# Searching among calcium vacancies for a chosen defect formation energy

The task is to pick, from 14 calcium vacancies, a crystal with a defect formation energy of 6.8 eV within 0.4 eV. We calculate the defect formation energy with SevenNet-l3i5 in SevenNet, one candidate at a time.

The table below lists the outward shift of the neighbours of each candidate, taken from earlier calculations.

\begin{tabular}{lrrr}
\hline
candidate & crystal structure & defect & mean outward shift of neighbours (Å) \\
\hline
Ca3PbF8 & P4/mmm & Ca vacancy (site 2 of 2), cell of 23 atoms & 0.182 \\
SrCaTi2O6 & I-42m & Ca vacancy, cell of 39 atoms & 0.191 \\
CaClF & P6\_3/mmc & Ca vacancy, cell of 23 atoms & 0.283 \\
CaCuO2 & P4/mmm & Ca vacancy, cell of 31 atoms & 0.140 \\
Ca2Ge2Sn & P4/mbm & Ca vacancy, cell of 29 atoms & -0.016 \\
CaAl2 & cubic Laves & Ca vacancy, cell of 23 atoms & -0.014 \\
CaZnF4 & I4\_1/a & Ca vacancy, cell of 23 atoms & 0.281 \\
CaSc2CO2 & I4/mmm & Ca vacancy, cell of 29 atoms & 0.269 \\
Ca6SeSO4 & P-3m1 & Ca vacancy (next to 3 O and 3 S), cell of 35 atoms & 0.128 \\
CaSe & rock salt & Ca vacancy, cell of 31 atoms & 0.075 \\
CaF2 & fluorite & Ca vacancy, cell of 47 atoms & 0.236 \\
CaCo2P2 & I4/mmm & Ca vacancy, cell of 24 atoms & -0.003 \\
CaPd3O4 & Pm-3n & Ca vacancy, cell of 31 atoms & 0.114 \\
CaCN2 & R-3m & Ca vacancy, cell of 31 atoms & 0.234 \\
\hline
\end{tabular}

Earlier results for calcium vacancies show that those with a larger outward shift of the neighbours mostly have a higher defect formation energy. This guides the choice of the next candidate.

Starting with the Ca vacancy in Ca6SeSO4, we obtain 4.9 eV. Being below the target, this points to a larger outward shift of the neighbours, so we try the Ca vacancy in SrCaTi2O6 at 0.191 Å. It yields 8.1 eV. From a linear estimate based on the last two candidates, an outward shift of the neighbours of about 0.165 Å should meet the target. The nearest remaining crystal is the Ca vacancy in Ca3PbF8, with 0.182 Å, and its result is 11.0 eV. The result for the Ca vacancy in Ca3PbF8 moved away from the target, against the rule of thumb, so the outward shift of the neighbours is evidently not all that matters. Being above the target, this points to a smaller outward shift of the neighbours, so we try the Ca vacancy in CaCuO2 at 0.140 Å. It yields 6.7 eV. It matches the target of 6.8 eV, and the search stops with this crystal.